At which biaxial strain in the (001) plane does the volume per atom of Si2N2O (Cmc2_1) reach 12.172 Å³, within 0.020 Å³? Runs with PET-OMat-S in UPET answer this. Runs are restricted to -0.5, 0, +0.5 and +1 %, and the search is confined to these settings.

A first run at +1 % yields 12.365 Å³.
It is known that stretching a crystal usually gives it more volume. Because the current value is too high, the next run used +0.5 % and obtained 12.262 Å³.
The last two runs, joined by a straight line, point to about +0.06 %. At 0 %, the nearest available setting, the result is 12.162 Å³.
This is within the tolerance. The search is complete after three runs.